# Search for the biaxial strain in the (100) plane at which TaW (Cmme) reaches a set volume per atom

Using VASP 6.6.1 with r2SCAN, I determine at which biaxial strain in the (100) plane the volume per atom of TaW (Cmme) is 16.809 Å³, to within 0.020 Å³. The protocol allows runs at -1, -0.5, 0, +0.5 and +1 % and at no other settings.

Run 1 is at -1 %. It gives 16.726 Å³. The last run left the value too low. Given that stretching a crystal usually gives it more volume, the next setting should be 0 %. With it I get 16.902 Å³.

From a straight line through the last two results, I expect the target near -0.53 %. At -0.5 %, the nearest setting I can use, the result is 16.816 Å³. The result lies within the tolerance. I end the search after three runs.